This section describes a search among 12 crystals of space group P3m1 that contain sulfur for a band gap of 1.190 eV, allowing 0.070 eV. Candidates are calculated one at a time with GLLB-SC in GPAW. The geometries entering these calculations come from an earlier relaxation with PBE+D3(BJ). The mean atomic mass of each candidate is already known and is listed in the table below.

| candidate | mean atomic mass (u) |
|---|---|
| ZrSnSe2S2 | 72.00 |
| W2SeS3 | 90.47 |
| WMo3Se5S3 | 80.23 |
| ZrSnS4 | 56.36 |
| Mo4SeS7 | 57.27 |
| GaInSeS | 73.89 |
| ZrHfSeS3 | 74.14 |
| W3MoSe5S3 | 94.88 |
| Al4Te2SeS | 59.27 |
| Ga4SeS3 | 56.76 |
| W4SeS7 | 86.56 |
| Al2SeS | 41.25 |

Among crystals of space group P3m1 that contain sulfur, a higher mean atomic mass mostly goes with a smaller band gap, as earlier results show. This tells us which candidates to try first.

For Al2SeS, the first candidate, the calculation yields 2.417 eV. The result lies above the target, and we therefore turn to a crystal with a higher mean atomic mass: ZrHfSeS3, whose mean atomic mass is 74.14 u. It gives 1.160 eV. The result agrees with the target within the tolerance, so the search ends with this crystal.